Objective: find the biaxial strain in the (001) plane at which the strain normal to the plane of TiWO4 (Cmmm) reaches -1.2 % within 0.1 %. Each run is a PET-OMAD-S calculation in UPET 0.3.1. Runs are available only at the following settings: -1.5, -0.75, +0.75 and +1.5 %.

The initial calculation at +0.75 % yields -0.6 %.

The current result is too high. It is known that a crystal that is stretched in a plane usually gets thinner across it. Accordingly, +1.5 % is chosen next. Result: -1.2 %.

The tolerance is met. No further runs are made.